### Searching crystals of three elements for a wanted density

The aim is to find, among 16 crystals of three elements, one with a density of 4.2 g/cm³, within 0.2 g/cm³. We calculate the density for one candidate at a time with PBE in the unnamed code. Here is the mean atomic mass of every candidate, known beforehand:

| candidate | structure | mean atomic mass (u) |
|---|---|---|
| ScAl5N6 | Pmmm | 22 |
| K2HfSe3 | P4/mmm | 82 |
| Ti5Si2S | I4/mcm | 41 |
| Ga4Sb3As | P-43m | 90 |
| Ti3Al3Cu2 | P4/mmm | 44 |
| Cd2HgSe3 | P6_3mc | 110 |
| Nb2SiO3 | P-6m2 | 44 |
| Be4TeSe3 | P-43m | 50 |
| YAl3N4 | P4/mmm | 28 |
| Al5Ni3Pt2 | P4/mmm | 70 |
| Cd2HgTe3 | P-3m1 | 135 |
| Cd2HgS3 | P3m1 | 87 |
| AlB2H2 | Cmmm | 10 |
| Hf3SnTe8 | C2/m | 140 |
| MgSn2N2 | I4/mmm | 58 |
| Na3TeF | Pm-3m | 43 |

Among crystals of three elements, a higher mean atomic mass has mostly gone with a higher density in earlier results, and the search uses that as a guide.

First up is Cd2HgSe3. Its density comes out at 6.1 g/cm³.

That is too high, so next comes a crystal with a lower mean atomic mass: Al5Ni3Pt2, at 70 u. It gives 8.8 g/cm³.

That went the wrong way: Al5Ni3Pt2 is further from the target, which shows that the mean atomic mass doesn't decide everything. We carry on. Since that is too high, we pick AlB2H2, whose mean atomic mass is lower at 10 u. Its result is 2.2 g/cm³.

Drawing a straight line through the last two points, the target should sit near a mean atomic mass of 28 u. YAl3N4 is nearest among those left, with 28 u, and comes out at 4.5 g/cm³.

Going by a linear estimate through the last two results, the target needs a mean atomic mass of about 26 u. Next is ScAl5N6, closest at 22 u, which gives 4.1 g/cm³.

This is the crystal the search was after, found after five runs.